Here the shear strain between [1-100] and [11-20] is varied until the minimum direct gap of SiC (P6_3mc) comes to 4.16 eV, allowing 0.01 eV either way. Each run is a TASK calculation in VASP. Before these calculations, the structures had been relaxed with a different method, HSE06. Runs can be set up at 0, +1.5, +3 and +4.5 %, but not at any setting other than these.

A first run at +3 % comes out at 4.02 eV.

That is too low, and from one run alone it is not clear which way to go, so a second run is made at 0 %. It gives 4.16 eV. This result is close enough to 4.16 eV, and the search ends after two runs.